Strain along [100] under uniaxial stress and the effective hole mass of Mg2SiO4 (Pnma)

This section asks one question. What strain along [100] under uniaxial stress gives Mg2SiO4 (Pnma) an effective hole mass of 2.15 mₑ, within 0.01 mₑ? Runs with PBEsol in VASP settle it. The available settings are -1.6, -0.8, 0, +0.8 and +1.6 %. No others can be used.

First, a run at -0.8 %. It gives 2.08 mₑ. This value is too low. With only one run, the direction is open. A second run at -1.6 % gives 2.04 mₑ. A straight line through the last two runs reaches the target at about +0.60 %. The nearest available setting is +0.8 %. It gives 2.15 mₑ. This is close enough to the target of 2.15 mₑ. The search stops here.